**Screening of crystals of four elements for a chosen minimum optical phonon frequency**

The question here is which of 12 crystals of four elements has a minimum optical phonon frequency of 74.6 cm⁻¹, within 2.0 cm⁻¹. I calculated the minimum optical phonon frequency for one candidate at a time with PBE+D4 in CP2K.

For each candidate, the bulk modulus was already available from earlier calculations. These values are as follows.

```
candidate	structure	bulk modulus (GPa)
In4TeSe2S	P3m1	28.45
AlIn2AsP2	P3m1	67.14
AlGa2As2N	I-4m2	89.98
In3SbAsP	Cm	52.34
Bi2Sb2Te3Se3	Pm	39.40
CdHgTeS	Pmm2	47.15
AlIn2Sb2P	P3m1	51.75
Al3BSb2As2	Amm2	69.55
Zn3HgSe2S2	P3m1	63.21
In4SbAsP2	P-4m2	55.08
BaInIO2	Cmcm	33.66
Al3SbAsP	Cm	69.56
```

Earlier results for crystals of four elements show that those with a higher bulk modulus mostly have a higher minimum optical phonon frequency, and I used this to guide the choice. A first calculation for AlIn2Sb2P gave 31.4 cm⁻¹. As the result was below the target, the next candidate needed a higher bulk modulus. AlGa2As2N, with 89.98 GPa, gave 73.7 cm⁻¹. With this result inside the tolerance, this crystal is the one sought, found after two runs.